### Selection of crystals that contain hydrogen by volume per atom

Starting from 15 crystals that contain hydrogen, candidates were calculated one by one with WC in SIESTA 5.4.2 to find one with a volume per atom of 28.72 Å³, within 0.40 Å³.

The following table lists the mean atomic mass of each candidate, which was known before any calculation.

```
candidate          mean atomic mass (u)
Sr2H2BrCl (P4mm)                  48.77
TiH (P4_2/mmc)                    24.44
YHO2 (Pmn2_1)                     30.48
VH2 (fluorite)                    17.65
KCuH3 (I4/mcm)                    21.13
LaH2F (P6/mmm)                    39.98
CsRbH2 (P4/mmm)                   55.10
NaWH3O (P-1)                      37.64
Li2AgHF2 (P-3m1)                  26.79
InHO2 (Pmn2_1)                    36.96
Na2ZnHgH6 (Fm-3m)                 31.80
LiNb2HO6 (R3)                     28.98
SrH2 (Pnma)                       29.88
CaHBr (P6_3/mmc)                  40.33
MgH2 (fluorite)                    8.77
```

For crystals that contain hydrogen, earlier results indicated that the volume per atom is mostly larger where the mean atomic mass is higher. This was used to pick candidates. The first calculation, for LaH2F, gave a volume per atom of 17.14 Å³. The value fell short of the target, so the search moved to a higher mean atomic mass, taking CsRbH2 (55.10 u). It gave 28.76 Å³. The search ended here, since this crystal was the one being looked for.